Among 13 films that contain boron, the one with an electron affinity of 4.27 eV, within 0.10 eV, was sought by calculating one candidate after another with PBEsol in GPAW. Previous calculations supply the band gap for all candidates, listed in the table that follows.

```
candidate        crystal structure    film  band gap (eV)
AlB2N3(010)                     Cc  12.1 Å          2.459
AlBPN(010)                      Cm   7.7 Å          0.366
BAs(110)               zinc blende  21.9 Å          0.187
B2CS(11-20)                    R3m   8.7 Å          0.533
GaInBAs3(11-20)               P3m1   3.9 Å          1.472
Al2BAsP2(100)                I-4m2   3.6 Å          1.433
NaBF4(001)                    Cmcm  13.7 Å          7.709
B3AsP2(11-20)                 P3m1   9.8 Å          0.348
RbBSe3(001)                 P2_1/c  11.9 Å          1.558
NaBS2(010)                  P2_1/c   8.2 Å          2.130
BC2N(110)                   P222_1   7.7 Å          0.638
BN(110)                zinc blende   7.6 Å          2.361
Ca3BN3(110)                 P4/mmm   5.0 Å          0.905
```

Among films that contain boron, a larger band gap has mostly gone along with a smaller electron affinity in earlier results, which served as a guide in this search.

The search begins with AlB2N3(010), which gives an electron affinity of 2.90 eV. Since the result lies below the target, the next candidate has a smaller band gap. It is BAs(110), at 0.187 eV, and it gives 4.88 eV. A straight line through the last two results puts the target at a band gap of about 0.887 eV. Of the candidates left, Ca3BN3(110) comes nearest, at 0.905 eV, and it gives 2.01 eV. Drawing a straight line through the last two points gives a band gap of roughly 0.340 eV for the target, and the nearest remaining candidate, B3AsP2(11-20) (0.348 eV), yields 5.05 eV. A linear estimate from the two latest results places the target near a band gap of 0.491 eV, so B2CS(11-20), whose band gap of 0.533 eV is the closest among those remaining, is next. It gives 4.23 eV. The value is close enough to 4.27 eV to identify this crystal as the one sought, after five runs.